**Screening crystals that contain sulfur by density**

We search 14 crystals that contain sulfur for a density of 6.63 g/cm³, within 0.10 g/cm³. Each candidate is calculated in turn with PET-OMat-S in UPET. The mean atomic mass of each candidate is already known. It is listed below.

```
candidate          mean atomic mass (u)
ZnCo2S4 (spinel)                     44
Ge3SeS2 (Immm)                       60
Na3CaYS4 (P-43m)                     36
ScInS2 (P6_3/mmc)                    56
In2SeS (Pmn2_1)                      85
AgHgAsS3 (Cc)                        80
Sn4Te3S5 (R3m)                       85
V2MnCuS7 (C2)                        40
Cd5PbS6 (P3m1)                       80
Fe2SbAsS2 (P-1)                      62
Na2Li2Se3S (P3m1)                    41
TiNiBi2S6 (R3)                       72
GaAuTeS (Aem2)                      107
Cu2AuAsS4 (P-42m)                    66
```

Earlier results for crystals that contain sulfur show that those with a higher mean atomic mass mostly have a higher density. This guides the choice.

The first candidate is Ge3SeS2. Its density comes out at 4.75 g/cm³. The result falls short of the target. We move to In2SeS, with a higher mean atomic mass of 85 u, and get 5.08 g/cm³. To bring the value up, a crystal with a higher mean atomic mass is chosen. This is GaAuTeS (107 u), which gives 6.67 g/cm³. That is within the tolerance, so this crystal is the one sought. The search took three runs.